# Target transverse speed of sound within crystals that contain phosphorus

Sought among 12 crystals that contain phosphorus: a transverse speed of sound of 4.98 km/s, within 0.10 km/s. Candidates are calculated one at a time with PET-MAD-S 1.6 in UPET. Candidates and their known mean atomic mass:

```
candidate,mean atomic mass (u)
ZnBeGeSnP4 (Aem2),48.70
Ga2In2SbAs2P (Pm),83.96
TaNb3As2P2 (Cm),83.93
LuAuPF (R3m),105.48
Al5P4N (Imm2),27.28
GaBP2 (P-4m2),35.62
AlGa3P4 (P-4m2),45.01
NaScAg2AsP (P321),64.93
TiPN3 (Amm2),24.17
AlIn3Sb2P2 (Amm2),84.61
YSc2P3 (P4/mmm),45.29
Mo2AsP (P-6m2),74.45
```

Among crystals that contain phosphorus, those with a higher mean atomic mass have mostly had a lower transverse speed of sound in earlier results, which guides the search.

Candidate 1 is Mo2AsP, with a transverse speed of sound of 4.06 km/s.

Below the target, so a lower mean atomic mass is tried next. ZnBeGeSnP4, at 48.70 u, gives 3.41 km/s.

Against the rule of thumb, the result for ZnBeGeSnP4 moved away from the target. Mean atomic mass alone does not decide it. Search continues. Since the target is undershot, the next candidate is Al5P4N, whose mean atomic mass is lower at 27.28 u, and it returns 4.83 km/s.

By a straight line through the last two results, the target lies near a mean atomic mass of 25.02 u. TiPN3, at 24.17 u, comes nearest and gives 5.00 km/s.

This crystal is the one looked for, and the search ends here.